### Selecting from crystals that contain zirconium by density

Which of 10 crystals that contain zirconium has a density of 5.200 g/cm³, within 0.200 g/cm³? The density is calculated for one candidate at a time with PBE in CP2K 2026.2. For each candidate, the table gives the known mean atomic mass.

| candidate | mean atomic mass (u) |
|---|---|
| SrZrSb2 (R-3m) | 106 |
| ZrHfTaNb2N5 (Imm2) | 71 |
| Zr2CO (R-3m) | 53 |
| ZrSiO4 (P4/mmm) | 31 |
| Zr5SiN8 (R-3m) | 43 |
| ZrW4C5 (P-6m2) | 89 |
| BaCaZr2O6 (Amm2) | 46 |
| ZrNb3WC5 (R3m) | 61 |
| KLaZrHfO6 (I-4) | 54 |
| Ca2ZrHfS6 (R3) | 54 |

Guiding the choice is a trend seen in earlier results for crystals that contain zirconium: a higher mean atomic mass mostly goes with a higher density.

1. A first calculation, for Zr5SiN8, yields a density of 5.439 g/cm³.
2. Too high. Moving to a lower mean atomic mass, the next choice is ZrSiO4 (31 u), which yields 5.150 g/cm³.

That is close enough to 5.200 g/cm³, so the search stops after two runs.